Among 8 crystals that contain germanium, we look for an effective electron mass of 0.41 mₑ, with a tolerance of 0.01 mₑ. The effective electron mass is calculated with vdW-DF2 in SIESTA 5.4.2, one crystal after another. We took the structures as relaxed with PBEsol and did not relax them again.

Here are the band gaps of the candidates, from calculations done before.

```
candidate,band gap (eV)
Rb4GeS4 (P-43m),2.07
Si3Ge3N8 (R3),3.12
Hf3Ge3N8 (R3),1.20
HfGeO4 (Pmn2_1),3.64
Si2GeO6 (C2),4.63
HfSiGe2O8 (C2/m),2.21
SiGe (Imm2),0.68
Ge3Sn3N8 (R3),0.81
```

Earlier work on crystals that contain germanium shows that their effective electron masses mostly grow with their band gaps, so the band gap of a candidate is a fair guide to its effective electron mass.

The search begins with SiGe. Its calculated effective electron mass is 0.25 mₑ.

This is too low, so we go to a crystal with a larger band gap: Rb4GeS4, whose band gap is 2.07 eV. It gives 0.40 mₑ.

This is the crystal we were after, which ends the search after two runs.